For Rb2S (antifluorite), the pressure that gives a band gap of 2.256 eV, within 0.030 eV, is sought here with PBEsol in ABINIT. Calculations can be carried out only at the following settings: 0, 2, 4, 6 and 8 GPa.

Starting at 2 GPa, the result is 2.180 eV. A second run at 6 GPa is needed, as the value is too low and one point does not show the direction. It gives 2.415 eV. Drawing a straight line through the last two results points to about 3.3 GPa. At 4 GPa, the nearest setting available, the result is 2.312 eV. None of the available settings gives a result within the tolerance. The target of 2.256 eV falls between the results of the neighbouring settings 2 GPa and 4 GPa. 4 GPa is the closer of the two, with 2.312 eV, and a straight line between both results meets the target at about 3.2 GPa.